# Finding the share of Sn replaced by Ca at which SnTe (rock salt) reaches a target lattice parameter a

We determine at what share of Sn replaced by Ca the lattice parameter a of SnTe (rock salt) comes to 6.3043 Å within a tolerance of 0.0020 Å. The calculations are carried out with PBEsol in GPAW 26.7.0. Only the settings 0, 25, 50 and 75 % are admissible in the runs, which means that the search proceeds over these values alone.

At 75 %, the starting point of the search, the result is 6.3103 Å.

With the first run placed at the outermost setting and its result above the target, every remaining candidate lies on one side. The next step is 25 %, and it gives 6.2870 Å.

The target lies between the results at 25 % and 75 %, so the next run is made at 50 %, between these two settings. It gives 6.3049 Å.

This lies within the tolerance around the target of 6.3043 Å, so the search ends here after three runs.

From interpolation between the runs, a value of exactly 6.3043 Å corresponds to a setting of about 49.2 %.